# Tuning the band gap of Ge3N4 (P6_3/m) through the biaxial strain in the (0001) plane

We vary the biaxial strain in the (0001) plane for Ge3N4 (P6_3/m). The goal is a band gap of 2.010 eV, within 0.030 eV. The calculations use r2SCAN+D3(BJ) in VASP 6.6.1. These calculations start from structures relaxed with PBE. The calculations can be done only at -1, 0, +1 and +2 %.

At +2 %, the first run gives 1.733 eV. The first run used the setting at one end of the range, and its result was too low. Only settings on one side of it are left. The next run uses +1 %. It gives 1.995 eV. This result matches 2.010 eV within the tolerance. So the search is complete.